The task is to find, among 10 crystals that contain platinum, a crystal with a mean nearest-neighbour distance of 2.591 Å, within 0.030 Å. Each candidate is calculated in turn with PBEsol in GPAW 26.7.0.

We already have the mean atomic mass for all candidates, as listed below.

| candidate | structure | mean atomic mass (u) |
|---|---|---|
| Sr2PtTeO6 | C2/m | 59.39 |
| Pd3Pt2Si3Ge2 | P3m1 | 93.89 |
| Pt3Pb | Cu3Au type | 198.11 |
| PdPtSiGe | Pmc2_1 | 100.55 |
| PdPtSi | half-Heusler | 109.86 |
| La2Hg3Pt3 | Amm2 | 183.10 |
| PtB | NiAs type | 102.95 |
| Ti4PdPt3Sn4 | P-43m | 113.16 |
| Cu5Pt | Cmmm | 85.47 |
| Pt7Si2Ge2 | P3m1 | 142.45 |

Earlier results for crystals that contain platinum show that those with a higher mean atomic mass mostly have a larger mean nearest-neighbour distance. We use this to guide the choice.

For Sr2PtTeO6, the first candidate, we obtain 2.050 Å.

Since the result is below the target, we pick a crystal with a higher mean atomic mass, namely Pt7Si2Ge2 (142.45 u). It gives 2.463 Å.

Linear estimate from the last two results: a mean atomic mass of about 168.19 u. The nearest remaining candidate is La2Hg3Pt3, with 183.10 u, and it gives 2.886 Å.

After three runs, the search ends without a match. Judging by the results so far and the rule that guided the search, the crystal we want should have a mean atomic mass between 142.45 u and 183.10 u, but none of the untried candidates falls in that range. The closest result came from Pt7Si2Ge2, at 2.463 Å.